## Setting the entropy at 298 K of YS (rock salt) by means of the share of Y replaced by Pb

To find the share of Y replaced by Pb that gives YS (rock salt) an entropy at 298 K of 41.35 J/(K·mol of atoms) within 0.70 J/(K·mol of atoms), I ran a series of PBEsol calculations with VASP. Only a fixed set of settings could be run, namely 0, 25, 50, 75 and 100 %.

At 75 %, the first calculation yielded 43.00 J/(K·mol of atoms).

The result lay above the target, and with only one run the direction was unclear. A run at 50 % gave 39.38 J/(K·mol of atoms). The search ended without a match. The target of 41.35 J/(K·mol of atoms) falls between the results for the neighbouring settings 50 % and 75 %, but both lie outside the tolerance. I report 75 % as the closest, at 43.00 J/(K·mol of atoms), and linear interpolation places the target near 64 %.